Which of 14 crystals that contain lead has a maximum zone-centre phonon frequency without LO shift of 566.3 cm⁻¹, within 20.0 cm⁻¹? Candidates are run in turn with PBE+D3(BJ) in VASP.

Starting point: mean nearest-neighbour distance per candidate, from earlier calculations.

```
candidate  structure  mean nearest-neighbour distance (Å)
Pb2CO2         I-4m2                                 2.17
PtPb2         I4/mmm                                 2.96
SnPbO2        P4/nmm                                 2.29
SiPbCS           R3m                                 2.03
ZrPbI2O2        P4mm                                 2.58
SiPbCl6         P312                                 2.32
MnPbI2Cl2       P2/m                                 2.74
SnPbP2          P3m1                                 2.56
SnPbI4          P2/m                                 3.20
Mg2PbN2        P-3m1                                 2.25
HgPbTe2          R3m                                 2.90
PbSO          P4/nmm                                 2.52
PtPbS4         P-3m1                                 2.54
PbF4          I4/mmm                                 2.07
```

For crystals that contain lead, earlier results link a larger mean nearest-neighbour distance to a mostly lower maximum zone-centre phonon frequency without LO shift. The next candidate is chosen on that basis.

The first candidate is PtPb2. Its maximum zone-centre phonon frequency without LO shift comes out as 103.7 cm⁻¹.

Below target. The next candidate, Mg2PbN2, has a smaller mean nearest-neighbour distance of 2.25 Å and returns 476.7 cm⁻¹.

Linear estimate from the last two points: mean nearest-neighbour distance about 2.08 Å. The closest remaining candidate is PbF4, at 2.07 Å, which yields 568.8 cm⁻¹.

The value agrees with 566.3 cm⁻¹ within tolerance, which identifies this crystal as the one being searched for.